## Shear strain between [1-100] and [0001] and the maximum zone-centre phonon frequency without LO shift of Pb2SeS (R-3m)

Task: find the shear strain between [1-100] and [0001] at which Pb2SeS (R-3m) has a maximum zone-centre phonon frequency without LO shift of 185.83 cm⁻¹ (tolerance 0.40 cm⁻¹). Method: RPBE, in SIESTA 5.4.2. Runs can be made only at 0, +1.5, +3 and +4.5 %.

First result, at 0 %, is 181.27 cm⁻¹.
The starting setting was at one end of the range, and it fell short. Hence only settings on the opposite side are left, and +3 % is tried next, giving 185.59 cm⁻¹.
The target is 185.83 cm⁻¹, and this result is within the tolerance. Total: two runs.